**Screening crystals of space group P6/mmm for their volume per atom**

This section describes a search among 12 crystals of space group P6/mmm for a volume per atom of 21.95 Å³, allowing 0.90 Å³. Candidates are calculated one at a time with PBE in the unnamed code.

The table below gives the mean atomic mass of each candidate, which is known beforehand.

\begin{tabular}{lr}
\hline
candidate & mean atomic mass (u) \\
\hline
Sr2NbO2 & 60.0 \\
AgAs2 & 85.9 \\
Ga2GeSe2 & 74.0 \\
LaNb2N2 & 70.5 \\
TiB4 & 18.2 \\
GaIn3As2 & 94.0 \\
HfS4 & 61.3 \\
Hf3S5 & 87.0 \\
Cr2Ni & 54.2 \\
MgB2 & 15.3 \\
TiRu2 & 83.3 \\
Al2H & 18.3 \\
\hline
\end{tabular}

Earlier results for crystals of space group P6/mmm show that those with a higher mean atomic mass mostly have a larger volume per atom. We use this to guide the choice among the candidates. Our first calculation is for Al2H, and the result is 15.79 Å³. Since the value is too low, we choose Cr2Ni, which has a higher mean atomic mass of 54.2 u. The calculation yields 11.39 Å³. For Cr2Ni the value has moved the wrong way, although the mean atomic mass suggested otherwise. This is a reminder that the mean atomic mass is only a rough guide, and the search continues. To raise the value, the next candidate is AgAs2, with a higher mean atomic mass, namely 85.9 u. Its result is 19.48 Å³. This is too low, so the next candidate should have a higher mean atomic mass. We take GaIn3As2, with a mean atomic mass of 94.0 u, and obtain 28.43 Å³. A straight line through the last two results puts the target at a mean atomic mass of about 88.1 u. Of the candidates left, Hf3S5 comes nearest, at 87.0 u, and it gives 21.56 Å³. This value lies within the tolerance of the target, so this crystal is the one we were looking for.